We ask which of 12 crystals of three elements has a density of states near the Fermi level of 0.668 states/eV per atom, within 0.030 states/eV per atom. We compute the density of states near the Fermi level for one candidate at a time with r2SCAN-L in VASP.

The table gives the mean nearest-neighbour distance of the candidates, taken from earlier calculations.

```
candidate          mean nearest-neighbour distance (Å)
NiPdO2 (R-3m)                                     1.95
Y3Mg2Al (P-3m1)                                   3.19
LuWO4 (Cmmm)                                      2.00
Nb3AlCu2 (P4/mmm)                                 2.77
ZrHf2N2 (R3m)                                     2.27
Al4Ni3Cu (Cmmm)                                   2.49
Al3RhRu2 (P4/mmm)                                 2.58
Lu2CuO4 (I4/mmm)                                  2.08
Y3Mg2In (P-3m1)                                   3.20
GeSnP2 (I-42d)                                    2.46
TaVC2 (R-3m)                                      2.15
Ti2CuW (P4/mmm)                                   2.71
```

Earlier results for crystals of three elements show that a larger mean nearest-neighbour distance mostly goes with a higher density of states near the Fermi level. This trend guides the choice of candidates.

1. NiPdO2 is calculated first. The result is 0.610 states/eV per atom.
2. The result undershoots. A larger mean nearest-neighbour distance should help, so we take LuWO4 (2.00 Å). It returns 0.445 states/eV per atom.
3. The result for LuWO4 moved away from the target, against the rule of thumb. The mean nearest-neighbour distance is therefore not the only factor. The search continues. Since the value is below the target, we try ZrHf2N2, with a larger mean nearest-neighbour distance of 2.27 Å. This gives 0.318 states/eV per atom.
4. ZrHf2N2 departs from the expected trend. Its result lies further from the target. Other factors besides the mean nearest-neighbour distance must matter. Since the value is below the target, we try Nb3AlCu2, with a larger mean nearest-neighbour distance of 2.77 Å. This gives 0.669 states/eV per atom.

With 0.669 states/eV per atom, Nb3AlCu2 lies within the tolerance. The search ends after four runs.